Using HSE06 in the unnamed code, we calculated the maximum zone-centre phonon frequency without LO shift of one candidate at a time, looking among 10 crystals of space group I4mm for a value of 305.64 cm⁻¹ within 10.00 cm⁻¹. From earlier calculations, the mean nearest-neighbour distance was available for all candidates, as shown here.

| candidate | mean nearest-neighbour distance (Å) |
|---|---|
| BaPb3O4 | 2.32 |
| SrAgGe3 | 2.79 |
| HfTi3Ge2 | 2.68 |
| Ti3NbGe2 | 2.63 |
| GePb3O4 | 2.15 |
| SnPb3O4 | 2.24 |
| SrAuGe3 | 2.75 |
| Ti3TaGe2 | 2.63 |
| BaAuSi2Ge | 2.72 |
| SrCuGe3 | 2.66 |

For crystals of space group I4mm, earlier results indicated that a larger mean nearest-neighbour distance mostly went with a lower maximum zone-centre phonon frequency without LO shift. We used this to choose among the candidates. The first candidate was Ti3NbGe2, whose maximum zone-centre phonon frequency without LO shift came out as 384.90 cm⁻¹. Since the last result was too high, a candidate with a larger mean nearest-neighbour distance was taken. For SrAgGe3 (2.79 Å), 218.17 cm⁻¹ was obtained. According to a straight line through the two latest points, the target corresponded to a mean nearest-neighbour distance near 2.71 Å. We chose BaAuSi2Ge, whose mean nearest-neighbour distance of 2.72 Å came closest, and obtained 308.80 cm⁻¹. The result was within the tolerance of the target, which identified this crystal as the one sought.